A search is made among 13 crystals of two elements for a minimum direct gap of 6.3 eV, within 0.2 eV. One candidate at a time is calculated, with HSE06 in VASP. The geometries used here come from an earlier relaxation with PBE. Each candidate's mean atomic mass is known from the start. The values are as follows.

<table>
<tr><th>candidate</th><th>mean atomic mass (u)</th></tr>
<tr><td>ZnF2 (P4_2/mnm)</td><td>34</td></tr>
<tr><td>Si2Sn (Imm2)</td><td>58</td></tr>
<tr><td>TlBr (CsCl type)</td><td>142</td></tr>
<tr><td>MgS (zinc blende)</td><td>28</td></tr>
<tr><td>BAs (wurtzite)</td><td>43</td></tr>
<tr><td>NaBr (rock salt)</td><td>51</td></tr>
<tr><td>Si7Ge (Pm)</td><td>34</td></tr>
<tr><td>SiO2 (C2/c)</td><td>20</td></tr>
<tr><td>PbSe (wurtzite)</td><td>143</td></tr>
<tr><td>ZnSe2 (Pa-3)</td><td>74</td></tr>
<tr><td>CaS (rock salt)</td><td>36</td></tr>
<tr><td>IrSb3 (Im-3)</td><td>139</td></tr>
<tr><td>PbS (P6_3mc)</td><td>120</td></tr>
</table>

Among crystals of two elements, a higher mean atomic mass has mostly gone with a smaller minimum direct gap in earlier results. The choice is guided by this.

First candidate: IrSb3. Result: 0.6 eV.

Too low. Next comes SiO2, whose mean atomic mass is lower (20 u). Result: 7.3 eV.

Linear estimate: a mean atomic mass of about 38 u. Nearest remaining candidate: CaS, at 36 u. Result: 4.3 eV.

The last two results, joined by a straight line, point to a mean atomic mass of about 25 u. Nearest among those left is MgS (28 u), which gives 4.4 eV.

No crystal was found after four runs. A mean atomic mass between 20 u and 28 u is indicated by the results and by the rule that guided the search. No untried candidate lies in this interval. The nearest value obtained was 7.3 eV, for SiO2.